For Nb2CO2 (single layer), we search for the biaxial strain in its plane that gives a mean nearest-neighbour distance of 2.0934 Å, within 0.0020 Å, using PBEsol as implemented in VASP 6.6.1. We compute this quantity only at -2, -1, 0, +1 and +2 %.

The first run, at 0 %, gives 2.1021 Å. The value so far is too high. Since stretching a crystal usually moves its atoms apart, the next run uses −1 %, which gives 2.0941 Å. This result lies within the tolerance, and the search ends.